## Identifying, among films that contain tellurium, a crystal with the required ionisation energy

Which of 10 films that contain tellurium attains an ionisation energy of 5.09 eV, within a tolerance of 0.05 eV? Candidates are calculated in turn, at the PBE level in VASP. For each candidate the mean nearest-neighbour distance has been computed before, and the results are set out here.

| candidate | crystal structure | film | mean nearest-neighbour distance (Å) |
|---|---|---|---|
| MgCdTe2(11-20) | P3m1 | 9.3 Å | 2.782 |
| MgZnTe2(11-20) | P3m1 | 4.5 Å | 2.655 |
| AgSbTe2(11-20) | R-3m | 4.4 Å | 2.737 |
| Hg2TeSe(11-20) | R3m | 6.9 Å | 2.708 |
| MgCd2Te2Se(11-20) | P3m1 | 6.8 Å | 2.690 |
| MgCd3Te2Se2(11-20) | P3m1 | 11.3 Å | 2.682 |
| SnPbTeSe(11-20) | R3m | 4.5 Å | 2.850 |
| AgInTe2(11-20) | R3m | 9.3 Å | 2.768 |
| Cd3Te2Se(11-20) | P3m1 | 6.9 Å | 2.731 |
| ZnBeTeS(11-20) | R3m | 3.9 Å | 2.197 |

In earlier results for films that contain tellurium, the mean nearest-neighbour distances and ionisation energies have mostly moved in opposite directions, a larger mean nearest-neighbour distance usually meaning a lower ionisation energy. The selection follows this pattern.

The first candidate is MgZnTe2(11-20), whose ionisation energy comes out at 5.80 eV. To lower the result, a candidate with a larger mean nearest-neighbour distance is needed, and SnPbTeSe(11-20) (2.850 Å) is calculated next, giving 4.67 eV. On a linear estimate from the last two results, the target corresponds to a mean nearest-neighbour distance of roughly 2.778 Å. The closest remaining candidate is MgCdTe2(11-20), at 2.782 Å, which yields 5.66 eV. Taken together, the results so far and the rule that guided the search require the sought crystal to have a mean nearest-neighbour distance between 2.782 Å and 2.850 Å, yet none of the candidates still untried falls within that interval. The closest result, 4.67 eV, was that of SnPbTeSe(11-20).